# How to screen crystals with the fluorite structure for a target volume per atom

Using rev-vdW-DF2 in CP2K, we will calculate the volume per atom of 10 crystals with the fluorite structure one by one until we find one at 13.844 Å³, allowing a deviation of 0.700 Å³.

The following table shows the mean atomic mass of each candidate, known in advance.

```
candidate  mean atomic mass (u)
ScBr2                      68.3
BaF2                       58.4
SiO2                       20.0
ScI2                       99.6
TiH2                       16.6
WO2                        71.9
ScCl2                      38.6
SrF2                       41.9
MgF2                       20.8
CaCl2                      37.0
```

Among crystals with the fluorite structure, those with a higher mean atomic mass have mostly shown a larger volume per atom in earlier results. That rule guides the choice here. First on the list is TiH2, which gives a volume per atom of 7.099 Å³. That falls short, so the next candidate is CaCl2, with a higher mean atomic mass of 37.0 u. Its result is 25.074 Å³. A straight line through the last two results puts the target at a mean atomic mass of about 24.3 u. Among the crystals left, MgF2 comes nearest (20.8 u), and it gives 10.216 Å³. So far the search has not found a match. From the results and the rule that guided the search, the crystal we want should have a mean atomic mass between 20.8 u and 37.0 u, yet none of the remaining candidates falls in that range. The closest result came from MgF2, with 10.216 Å³.